**Determination of the thickness of a film with (110) faces that yields a prescribed minimum direct gap in CdSe (zinc blende)**

A sequence of runs with LAK in VASP is carried out to identify the thickness of a film with (110) faces at which the minimum direct gap of CdSe (zinc blende) equals 1.708 eV within 0.010 eV. Prior to these calculations, the structures were relaxed with PBE. The settings considered here are restricted to 6.6, 8.8, 11 and 13.2 Å.

An initial run is made at 6.6 Å and results in 1.926 eV.

Since the result at the outermost setting already exceeded the target, only settings on one side were left. The calculation was then repeated with 11 Å, which gave 1.776 eV.

The last step went in the right direction but not far enough, so 13.2 Å is tried next. It gives 1.708 eV.

The target is thus reached within the tolerance, and the search was completed after three runs.

In the table below, the runs are reproduced in the order in which they were made.

| thickness (Å) | minimum direct gap (eV) |
|---|---|
| 6.6 | 1.926 |
| 11 | 1.776 |
| 13.2 | 1.708 |